### Finding the biaxial strain in the (001) plane that gives Si5GeC4 (I-4) a desired density

At which biaxial strain in the (001) plane does the density of Si5GeC4 (I-4) come to 3.67 g/cm³, within a tolerance of 0.01 g/cm³? To answer this, a series of PET-OMAD-S+D3(BJ) calculations was run in UPET. Calculations are available only at -1, -0.5, 0, +0.5 and +1 %, so the answer can be given only in terms of these settings.

The first setting tried is 0 %, which gives 3.69 g/cm³. The value obtained so far is too high, and since stretching a crystal usually lowers its density, the next run was placed at +1 %, which gave 3.65 g/cm³.

A straight line through the last two runs reaches the target at about +0.50 %. The nearest available setting is +0.5 %, which gives 3.67 g/cm³. With this value inside the tolerance, the search is complete, having taken three runs in total.